This memo sets out a search for the share of Ge replaced by Si giving NiGe (Pnma) a volume per atom of 12.09 Å³ within 0.08 Å³, using PET-OMat-S calculations in UPET. Runs are limited to 0, 25, 50, 75 and 100 %, and no intermediate settings are available.

The first run, at 75 %, gives 12.50 Å³. The result exceeds the target, but one run cannot show the trend. A second run at 25 % gives 13.27 Å³. Wrong direction: the next run was therefore at 100 %, on the opposite side, and gives 12.12 Å³. That lies within tolerance, and no further runs are needed.